To find the thickness of a film with (0001) faces that gives Sc2O3 (P-3m1) an ionisation energy of 7.52 eV (within 0.01 eV), I ran CP2K with LDA at several settings. Before these runs, the structures were relaxed with a different method, PBEsol. We can only run it at 5.5, 11.1, 16.6 and 22.2 Å.

First I tried 11.1 Å. The result was 7.44 eV. That is too low. One run doesn't tell which way to go, so I ran a second one at 22.2 Å. It gave 7.29 eV. That went the wrong way. So I tried 5.5 Å, on the other side. It gave 7.52 eV. This lies within the tolerance of the target. The search took three runs.